Calculations with r2SCAN in VASP 6.6.1 determine the share of In replaced by Al at which the mean nearest-neighbour distance of GaIn4As5 (Cm) comes to 2.585 Å, within 0.006 Å. Runs can be performed at 0, 37.5, 62.5, 75 and 100 % and at no other setting.

The search begins at 100 %, giving 2.455 Å.

With the first run at an extreme setting giving too low a value, the search can continue on one side only. It continues with 75 %, which gives 2.466 Å.

The last step went the right way but not far enough, so the next run is at 62.5 %, further on. It gives 2.476 Å.

Right direction, too short a step. The next run, further on at 0 %, gives 2.585 Å.

At 0 %, 2.585 Å meets the target of 2.585 Å, after four runs.